Setting the density of TiSiC2 (P-4m2) by biaxial strain in the (110) plane

We need the biaxial strain in the (110) plane that brings the density of TiSiC2 (P-4m2) to 3.64 g/cm³, within 0.01 g/cm³. Runs are made with PBEsol in VASP 6.6.1. The run grid is fixed at -3, -2, -1 and 0 %. Points between these settings cannot be run.

Start at 0 %. Result: 3.58 g/cm³.

The value so far is too low. Since stretching a crystal usually lowers its density, the next setting is −1 %. It gives 3.61 g/cm³.

A linear estimate puts the target near −2.0 %. The run at −2 %, the nearest available, gives 3.64 g/cm³.

The result is close enough to 3.64 g/cm³. The search ends here, after three runs.